To find the biaxial strain in the (001) plane at which the volume per atom of Rb4Ni3Pd3S8 (C2) is 23.164 Å³, within 0.040 Å³, I ran a series of calculations with r2SCAN+rVV10 in the unnamed plane-wave code. The settings open to us are -1, 0, +1 and +2 %, and no other values can be run.

The first run, at 0 %, gave 22.904 Å³. Since the value was too low and stretching a crystal usually gives it more volume, the sensible next step was +1 %. It gave 23.186 Å³. Since this lies within the tolerance, the search was complete after two runs.